To find which of 15 crystals that contain calcium has a Young's modulus of 186.69 GPa within 10.00 GPa, I calculated the candidates one by one using VASP 6.6.1 at the PBE level.

For each candidate, the formation energy was already available from earlier calculations. These values are as follows.

```
candidate      structure  formation energy (eV/atom)
CaZrAl2O6         P4/mmm                       -2.93
NaCaLaI6            P312                       -1.60
BaCaTi4Pb2O12       Amm2                       -2.74
CaLiInF6           P-31c                       -3.09
BaCaHf2O6           Pmm2                       -3.35
CaCdAsBr            Pmm2                       -0.90
Ca2ZrHfO6         P4/mmm                       -3.21
Ca2TaAlO6         P4/mmm                       -3.00
Ca3GeP             Pm-3m                       -0.59
CaCdSn2O6             R3                       -1.85
CaTiSO2           P4/mmm                       -2.47
Cs2Ca2Br5Cl       I4/mmm                       -2.11
CaAl2             P6/mmm                       -0.26
Ca2NbAlO6         P4/mmm                       -2.94
Ca3GeN             Pm-3m                       -0.74
```

The choice was guided by earlier results for crystals that contain calcium, in which a higher formation energy mostly came with a lower Young's modulus.

I began with Cs2Ca2Br5Cl, which gave 28.12 GPa. This is too low, so I turned to a crystal with a lower formation energy: BaCaHf2O6, whose formation energy is -3.35 eV/atom. It gave 192.13 GPa. This crystal is the one that was sought, and the search ended after two runs.